## Finding the pressure at which LuNbO4 (P-4m2) reaches a target lattice parameter a

The question is at which pressure the lattice parameter a of LuNbO4 (P-4m2) reaches 3.44 Å, within 0.01 Å. This can be answered with calculations using WC in Quantum ESPRESSO. The set of settings is fixed at 0, 5, 10 and 20 GPa, and runs outside that set are not possible.

A first run at 0 GPa comes out at 3.52 Å. So far the result is too high, and because pressure usually shortens the lattice parameters, the search moves to 10 GPa. That run gives 3.48 Å. A linear estimate based on the last two runs suggests 20.0 GPa. The closest setting is 20 GPa, and the calculation there gives 3.44 Å. So 20 GPa does the job, giving 3.44 Å. That took three runs altogether.